**Finding the pressure that gives HfSe2 (CdI2 type) a chosen density**

We want to find the pressure at which HfSe2 (CdI2 type) has a density of 8.385 g/cm³, to within 0.030 g/cm³. The calculations are done with PBE+D3(BJ) in GPAW 26.7.0. No settings other than 0, 1, 2 and 4 GPa can be used for a run.

We begin with 0 GPa, which yields 7.702 g/cm³. Known from physics: pressure raises the density. With the current value too low, the search moves to 2 GPa and obtains 8.091 g/cm³.

The last two runs, joined by a straight line, point to roughly 3.5 GPa. At 4 GPa, the nearest setting available, the result is 8.386 g/cm³. The result is within the tolerance, which completes the search. In total we made three runs.